For WMoO4 (P-6m2), the aim is a volume per atom of 11.10 Å³, within 0.03 Å³. The question is what biaxial strain in the (0001) plane gets there, and optB88-vdW calculations in SIESTA 5.4.2 answer it. The calculations can only be run at a fixed set of settings: -3, -2, -1 and 0 %.

The search opens at -1 %, with a result of 11.29 Å³. It is well established that stretching a crystal usually gives it more volume. Given that the current value is too high, -3 % is the natural next choice, and it yields 10.93 Å³. Drawing a straight line through the last two results points to roughly -2.1 %. The closest setting on offer, -2 %, yields 11.11 Å³. Close enough: the search is complete.

The table below lists every run described above, in the order in which it was made.

| strain (%) | volume per atom (Å³) |
|---|---|
| -1 | 11.29 |
| -3 | 10.93 |
| -2 | 11.11 |